# Finding a crystal with a required maximum zone-centre phonon frequency without LO shift among crystals of space group Imm2

Here we search 10 crystals of space group Imm2 for one with a maximum zone-centre phonon frequency without LO shift of 505.70 cm⁻¹, accepting a deviation of 10.00 cm⁻¹. The calculations, made one candidate at a time, use PBEsol in VASP.

The following table gives the mean nearest-neighbour distance for every candidate. These values were obtained in earlier calculations.

| candidate | mean nearest-neighbour distance (Å) |
|---|---|
| MgZn2O3 | 1.969 |
| AlIn2P3 | 2.424 |
| BaSrSn2S6 | 2.640 |
| AlGa2P2N | 2.159 |
| MgCd2Te3 | 2.794 |
| YScGaN3 | 2.193 |
| CdHg2Te2S | 2.693 |
| Al3Ga2As3P2 | 2.413 |
| Al2Ga2InP5 | 2.383 |
| In3P2N | 2.298 |

Among crystals of space group Imm2, a larger mean nearest-neighbour distance has mostly gone together with a lower maximum zone-centre phonon frequency without LO shift in earlier results. This helps us decide which candidate to try next. Our starting candidate is MgCd2Te3, whose maximum zone-centre phonon frequency without LO shift is found to be 248.85 cm⁻¹. The result falls short of the target. Following the rule of thumb, we move to a smaller mean nearest-neighbour distance and calculate YScGaN3, whose mean nearest-neighbour distance is 2.193 Å. The result is 579.07 cm⁻¹. The last two results define a straight line, which reaches the target at a mean nearest-neighbour distance of approximately 2.327 Å. The remaining candidate nearest to this is In3P2N, with 2.298 Å, and it gives 502.88 cm⁻¹. This crystal therefore meets the target of 505.70 cm⁻¹, and the search is complete. It took three runs.